## Finding the share of N replaced by C that gives ScN (rock salt) a set volume per atom

Which share of N replaced by C gives ScN (rock salt) a volume per atom of 12.50 Å³, within 0.07 Å³? Runs with PBE in VASP 6.6.1 settle it. Calculations are limited to the settings 0, 25, 50, 75 and 100 %.

The first run, at 100 %, gives 12.87 Å³. Since the first run, at an extreme setting, came out too high, the search can only move in one direction. 50 % is next and yields 12.18 Å³. A straight line through the last two results points to roughly 73 %. We take 75 %, the nearest setting available, and get 12.53 Å³. That meets the target 12.50 Å³ within the tolerance. Search complete after three runs.

Below are the runs described above, in order of execution.

```
share replaced (%)  volume per atom (Å³)
100                                12.87
50                                 12.18
75                                 12.53
```